## Crystals that contain ruthenium screened by formation energy

Which of 12 crystals that contain ruthenium has a formation energy of -0.29 eV/atom, within 0.07 eV/atom? We calculate the formation energy with SevenNet-0 in SevenNet 0.13.0, one candidate at a time.

The mean nearest-neighbour distance of each candidate is known from earlier calculations and is listed in the table below.

\begin{tabular}{lr}
\hline
candidate & mean nearest-neighbour distance (Å) \\
\hline
TaRhRu2 (P4/mmm) & 2.7536 \\
Ba2LiRuO6 (Fm-3m) & 2.1367 \\
BaSrRuSnO6 (I-4) & 2.1755 \\
CoPdRu2Si2 (P-6m2) & 2.4373 \\
CoNiRuSi6 (I4mm) & 2.3511 \\
Al8Ni2Cu4IrRu (Immm) & 2.5410 \\
Hf3CoRu2B3 (Amm2) & 2.3770 \\
HfNbRu2Mo4 (P4/mmm) & 2.7509 \\
TaCo2Ru (P4/mmm) & 2.6180 \\
CoIrRu2Si8 (R-3m) & 2.3727 \\
BaCaRu2O6 (I-42m) & 2.1328 \\
RuO2 (Pa-3) & 2.0054 \\
\hline
\end{tabular}

The choice is guided by earlier results for crystals that contain ruthenium, in which a larger mean nearest-neighbour distance mostly goes with a higher formation energy. RuO2 is the first candidate. Its result is -0.96 eV/atom. The result is too low. Going to a larger mean nearest-neighbour distance leads us to CoNiRuSi6 (mean nearest-neighbour distance 2.3511 Å), with a result of -0.43 eV/atom. A linear estimate from the last two results places the target near a mean nearest-neighbour distance of 2.4424 Å. The nearest remaining candidate is CoPdRu2Si2 (2.4373 Å), which yields -0.36 eV/atom. With this result inside the tolerance, the search stops here, after three runs.